Search over biaxial strain in the (001) plane for a chosen density of SiGe2SnO8 (P1)

At which biaxial strain in the (001) plane does the density of SiGe2SnO8 (P1) come to 3.516 g/cm³, within 0.006 g/cm³? Calculations with PBEsol in the unnamed code answer this. At present, the runs are limited to -2.25, -1.5, -0.75 and 0 %.

At 0 %, the starting run gives 3.391 g/cm³. So far the result is too low, and stretching a crystal usually lowers its density. This points to -1.5 % as the next setting. It gives 3.474 g/cm³. By a linear estimate from the last two runs, the target lies at about -2.26 %. Running at -2.25 %, the nearest available setting, gives 3.517 g/cm³. With the target of 3.516 g/cm³ met within the tolerance, the search ends.